We want the density of ReMoP2Cl2 (P-6m2) at 7.37 g/cm³, within 0.02 g/cm³. Calculations with LDA in SIESTA tell us which pressure achieves this. Runs are available at 0, 1, 2, 3 and 4 GPa and at no other setting, so the answer must be one of these.

Our first setting is 0 GPa. It gives 7.19 g/cm³. The value so far is too low. Since pressure raises the density, we move to 1 GPa, which gives 7.28 g/cm³. We fit a straight line to the last two runs and read off about 2.0 GPa. The run at 2 GPa, nearest to that, gives 7.37 g/cm³. We are now within the tolerance, so no further run is needed. The search takes three runs in total.